This search looked among 10 crystals of space group Cc for one with a shear modulus of 16.2 GPa, within 2.0 GPa. Candidates were calculated one after another using PET-MAD-S 1.6+D3(BJ) in UPET. The formation energy of each candidate was known from earlier calculations and is listed below.

| candidate | formation energy (eV/atom) |
|---|---|
| ZnCdSb3I | -0.2548 |
| YGaInN3 | -0.8719 |
| Al3As2P | -0.6343 |
| MgAg2GeTeS3 | -0.5804 |
| YAlGaN3 | -1.3990 |
| AlAuSeS | -0.7288 |
| TaNbP2 | -1.1052 |
| GaInSb2 | -0.1791 |
| Hg4Se3S | -0.2473 |
| AlCuSeS | -0.8774 |

The choice of the next candidate was guided by earlier results for crystals of space group Cc: in these, a higher formation energy was mostly found together with a lower shear modulus.

First, AlCuSeS was calculated, giving 31.0 GPa. Being too high, this pointed to a crystal with a higher formation energy. The choice was Al3As2P, with -0.6343 eV/atom, and it gave 42.8 GPa. The result for Al3As2P moved away from the target, against the rule of thumb, so the formation energy was not all that mattered. The search continued. To bring the value down, a higher formation energy was needed. ZnCdSb3I, with a formation energy of -0.2548 eV/atom, came next and gave 17.2 GPa. This crystal satisfied the target within the tolerance, and no further candidates were checked.